Calculations with PBEsol, performed in GPAW 26.7.0, are used to determine the thickness of a film with (110) faces at which CdSe (zinc blende) attains a minimum direct gap of 1.195 eV, within 0.020 eV. The setting can take only the values 6.4, 8.6, 10.7 and 12.9 Å, and no others are available for calculation.

At 12.9 Å, the first run yields 1.116 eV. The value from the first run was too low, and that run already used an extreme setting. So the search can only go one way. 8.6 Å comes next and gives 1.353 eV. The target is enclosed by the runs at 8.6 Å and 12.9 Å. The setting 10.7 Å lies between them and gives 1.208 eV. As this is within the tolerance of the target value, no further runs were made. The search required three runs.

In order of execution, the runs were as follows.

| thickness (Å) | minimum direct gap (eV) |
|---|---|
| 12.9 | 1.116 |
| 8.6 | 1.353 |
| 10.7 | 1.208 |